### Screening crystals of three elements for a target minimum direct gap

The task is to find, among 12 crystals of three elements, a crystal whose minimum direct gap is 0.696 eV within 0.100 eV. Each candidate is calculated in turn with WC, using FLEUR. Before these calculations were made, each structure was relaxed using PBEsol. Each candidate's mean atomic mass is available in advance, and the values are set out below.

```
candidate  structure  mean atomic mass (u)
Al2SbAs        P-4m2                 62.66
LaScO3          Pnma                 46.37
B4PN3             Cm                 14.53
CsGeI3           R3m                117.25
Mg3Te2S        P-3m1                 60.03
LuNbO4          P2/c                 55.31
GaInO3           R-3                 46.51
ZnCdSe2          R3m                 83.93
CdPb3Te4        R-3m                155.55
MgZnO2          Fmm2                 30.42
GaInO3           R32                 46.51
LaSO            Cmce                 62.32
```

For crystals of three elements, earlier results indicate that the minimum direct gap is mostly smaller where the mean atomic mass is higher. We let this steer the search.

1. The first candidate is MgZnO2, whose minimum direct gap comes out at 1.769 eV.
2. To bring the value down, we move to LaSO, whose mean atomic mass of 62.32 u is higher. Its result is 1.930 eV.
3. Against expectation, LaSO moves us away from the target, so the mean atomic mass alone cannot guide the choice. We go on. Since the value is too high, we choose CsGeI3, with a higher mean atomic mass of 117.25 u, and obtain 0.431 eV.
4. Since the value is too low, we choose ZnCdSe2, with a lower mean atomic mass of 83.93 u, and obtain 0.581 eV.
5. To bring the value up, we move to Al2SbAs, whose mean atomic mass of 62.66 u is lower. Its result is 0.637 eV.

With this result we have found the crystal sought, and the search ends.